Runs with PBE in GPAW are used to locate the biaxial strain in the (0001) plane at which the density of Ge5C (P-62m) equals 5.50 g/cm³, within 0.01 g/cm³. Runs can be set up at -1, 0, +1 and +2 %. Intermediate settings are not possible.

Run 1, at 0 %, gives 5.40 g/cm³. Value too low at this point. Because stretching a crystal usually lowers its density, the correction points toward -1 %. Run at -1 %: 5.50 g/cm³. The target was 5.50 g/cm³, and this result is within tolerance. Done.